Which pressure puts the volume per atom of MgGe2SnO4 (P4mm) at 14.823 Å³, allowing 0.100 Å³ either way? Runs with rVV10 in VASP 6.6.1 provide the answer. Runs were possible at a fixed set of values, namely 0, 1.5, 3 and 6 GPa.

The first run, at 0 GPa, gives 16.079 Å³. A known effect guides the next step: pressure lowers the volume per atom. The value so far is too high. So the search moves to 3 GPa. That run gives 14.795 Å³. That is within the tolerance, so the search ends here.